We look for the biaxial strain in the (001) plane at which LaP (rock salt) has a volume per atom of 27.615 Å³, within 0.100 Å³, using PET-OMAD-S calculations in UPET. Calculations are available only at the following settings: -3, -1.5, 0, +1.5 and +3 %.

At 0 %, the result is 26.933 Å³. The value so far is too low. Since stretching a crystal usually gives it more volume, the next run moves to +1.5 %, which gives 27.617 Å³. The result is close enough to the target of 27.615 Å³, and the search stops here.